Finding the biaxial strain in the (001) plane that gives SrO (rock salt) the volume per atom we want

This example shows how to search for the biaxial strain in the (001) plane that brings the volume per atom of SrO (rock salt) to 17.538 Å³, within 0.040 Å³. Each run is a PET-OMat-S calculation in UPET 0.3.1. You cannot pick any setting you like, though. A run can be carried out at -1.6, -0.8, 0, +0.8 and +1.6 % only.

At 0 %, the first run comes out at 17.614 Å³.
So far the value is too high. Since stretching a crystal usually gives it more volume, the next setting to try is −0.8 %, which gives 17.415 Å³.
Neither −0.8 % nor 0 % gives a result within the tolerance, even though the target of 17.538 Å³ lies between them and they are adjacent settings. The closest result is 17.614 Å³, from 0 %. If we join the two results with a straight line, the target is reached at about −0.31 %.